Worked exercise: from a list of 11 crystals of space group R3m, identify one with a Young's modulus of 45.9 GPa, give or take 4.0 GPa. The calculations use SevenNet-l3i5 in SevenNet 0.13.0 and are done one by one.

We begin with the mean nearest-neighbour distance of each candidate, known from previous calculations and set out below.

```
candidate,mean nearest-neighbour distance (Å)
CdGeN2,1.948
MgZn3Se2S2,2.414
AlNiCuIr,2.470
Mg5Te4S,2.707
Ga7As5N2,2.252
Mg3Zn2Se2S3,2.428
GaIn3Sb2As2,2.689
AlInCu3O6,1.956
MgSc2O4,2.035
MgHg3Se2S2,2.614
Sc2ZnO4,2.033
```

In earlier results for crystals of space group R3m, those with a larger mean nearest-neighbour distance have mostly had a lower Young's modulus, so we choose candidates with this in mind. The first candidate is AlNiCuIr, whose Young's modulus comes out at 92.5 GPa. To bring the value down, we move to Mg5Te4S, whose mean nearest-neighbour distance of 2.707 Å is larger. Its result is 35.0 GPa. Drawing a straight line through the two most recent results, we expect the target near a mean nearest-neighbour distance of 2.662 Å. The closest remaining candidate is GaIn3Sb2As2, at 2.689 Å, which yields 43.8 GPa. This crystal is therefore the one we wanted, found after three runs.